The aim of this part was to find the strain along [001] under uniaxial stress at which the uniaxial stress of FeW (Cmmm) reached 5.3 GPa, within 0.5 GPa. To answer this, calculations were run with EAM in LAMMPS. Runs were possible only at the settings -2, -1, +1 and +2 %, so the calculations were limited to these values.

I started at -1 %, which gave -2.7 GPa. At this point the value was too low. From physics, more stretching needs more tensile stress. Following this, +1 % was run next and gave 2.7 GPa. A linear estimate from the last two runs put the target at about +2.0 %. The closest setting available was +2 %, and the run there gave 5.3 GPa. Since this lay within the tolerance, no further runs were needed, and three runs had been made in total.